The question is which of 17 crystals that contain gallium has a density of 5.2 g/cm³, within 0.1 g/cm³. The density is calculated for one candidate at a time with PBE in VASP 6.6.1. Values of mean atomic mass, already available for each candidate, are as follows.

| candidate | mean atomic mass (u) |
|---|---|
| Ga8P3N5 (P3m1) | 45.0 |
| Ga2AsP (P3m1) | 61.3 |
| GaIn2SbP2 (P3m1) | 80.5 |
| CaZn2Ga2 (P4/nmm) | 62.1 |
| AlGaBiN (Pmm2) | 79.9 |
| GaIn2As2P (Imm2) | 80.0 |
| GaIn3Bi2As2 (P-4m2) | 122.7 |
| Al6GaAs6N (Imm2) | 49.7 |
| Ga5Sb2As3 (C2) | 81.7 |
| K2NaGaAs2 (Ibam) | 53.5 |
| BaGaCuH6 (F-43m) | 30.7 |
| Al2Ga2Sb2AsP (Pm) | 67.9 |
| Ga3Sb2N (P3m1) | 77.8 |
| Al2Ga3In3P8 (C2) | 53.5 |
| ScAlGa2N4 (P4mm) | 33.4 |
| Al2Ga2PN3 (Fmm2) | 33.3 |
| Mg6GaSn (P4/mmm) | 41.8 |

Among crystals that contain gallium, earlier results indicate that a higher mean atomic mass mostly goes with a higher density. The search uses this as a guide. For GaIn2SbP2, the first candidate, the result is 4.8 g/cm³. As the value is too low, a candidate with a higher mean atomic mass is selected, namely Ga5Sb2As3, with 81.7 u. Its result is 5.2 g/cm³. The crystal thus meets the target of 5.2 g/cm³, and the search concludes.